Here we search among crystals. There are 16 films that contain oxygen to choose from. We want an electron affinity of 4.355 eV (within 0.100 eV). Each calculation uses SIESTA with vdW-DF-C09 and covers one candidate. The crystal structures were relaxed beforehand, with PBEsol.

Each candidate's band gap is known from earlier calculations. The table lists them.

\begin{tabular}{lrrr}
\hline
candidate & crystal structure & film & band gap (eV) \\
\hline
Bi4PClO4(010) & C2/m & 3.8 Å & 0.88 \\
BaZnO2(10-10) & P3\_121 & 11.9 Å & 2.00 \\
SrHfO3(100) & I4/mcm & 5.7 Å & 3.87 \\
LiIO3(10-10) & P6\_3 & 14.0 Å & 3.44 \\
MgZn3O4(11-20) & P3m1 & 4.9 Å & 2.07 \\
YNbO4(100) & P2\_1 & 10.2 Å & 2.65 \\
Li4TaAlO6(010) & Amm2 & 15.5 Å & 3.14 \\
In2O3(100) & Pbcn & 4.0 Å & 0.87 \\
V2CdO6(010) & C2/m & 7.1 Å & 2.29 \\
SrZnO2(001) & Pnma & 5.6 Å & 2.57 \\
AlInCu2O4(010) & C2/m & 7.6 Å & 0.33 \\
TiO2(001) & I4\_1/amd & 4.8 Å & 1.82 \\
ZrHfO4(110) & I4\_1/a & 3.6 Å & 3.64 \\
Li3Al2GaO6(010) & C2/m & 8.5 Å & 3.41 \\
Mg2Si2SeO5(100) & – & 12 Å, Se at the surface & 0.83 \\
Cu2O(111) & Pn-3m & 7.3 Å & 0.66 \\
\hline
\end{tabular}

Among films that contain oxygen, a larger band gap mostly goes with a smaller electron affinity. This guides our choice.

Our first calculation is for SrZnO2(001). It gives 2.589 eV.

Since the value is too low, a crystal with a smaller band gap is chosen next. This is Mg2Si2SeO5(100), with 0.83 eV, and it gives 3.325 eV.

With the result below the target, the search moved to AlInCu2O4(010), whose band gap is smaller at 0.33 eV, and obtained 4.467 eV.

Fit a straight line to the last two points. The target falls at a band gap of roughly 0.38 eV. We pick Cu2O(111) (0.66 eV), the nearest one left. We get 4.393 eV.

We have found the crystal we were looking for. The search is over.